Problem: find one of 11 films that contain titanium with a surface energy of 1.64 J/m², allowing 0.06 J/m². Calculations use EAM in LAMMPS 22 Jul 2025, one candidate at a time. Values of mean nearest-neighbour distance for the candidates, known from earlier calculations, are given in the table.

<table>
<tr><th>candidate</th><th>crystal structure</th><th>film</th><th>mean nearest-neighbour distance (Å)</th></tr>
<tr><td>TiTa(010)</td><td>Cmmm</td><td>11.5 Å</td><td>2.81</td></tr>
<tr><td>TiTaW2(010)</td><td>Cmm2</td><td>4.6 Å</td><td>2.74</td></tr>
<tr><td>TiAu3(100)</td><td>I4/mmm</td><td>6.4 Å</td><td>2.82</td></tr>
<tr><td>TiW2(100)</td><td>Fmmm</td><td>4.8 Å</td><td>2.71</td></tr>
<tr><td>Ti2TaW3(11-20)</td><td>P3m1</td><td>9.0 Å</td><td>2.75</td></tr>
<tr><td>TiNi3(0001)</td><td>P6_3/mmc</td><td>14.6 Å</td><td>2.55</td></tr>
<tr><td>TiAg3(111)</td><td>Cu3Au type</td><td>7.1 Å</td><td>2.86</td></tr>
<tr><td>Ti2Ag(101)</td><td>I4/mmm</td><td>11.4 Å</td><td>2.84</td></tr>
<tr><td>TiW6(110)</td><td>C2/m</td><td>8.6 Å</td><td>2.69</td></tr>
<tr><td>TiAlCu(11-20)</td><td>P3m1</td><td>4.2 Å</td><td>2.65</td></tr>
<tr><td>ZrTi(100)</td><td>Pmmn</td><td>6.1 Å</td><td>2.96</td></tr>
</table>

The choice is guided by a trend seen in earlier results for films that contain titanium: a larger mean nearest-neighbour distance mostly comes with a lower surface energy.

We begin with Ti2TaW3(11-20) and obtain 1.97 J/m². The result exceeds the target. We therefore choose TiAu3(100), whose mean nearest-neighbour distance is larger (2.82 Å), and obtain 1.06 J/m². Drawing a straight line through the last two points gives a target mean nearest-neighbour distance of about 2.78 Å. The candidate closest to this is TiTa(010), with 2.81 Å. It yields 1.65 J/m². This is the required crystal. The search took three runs.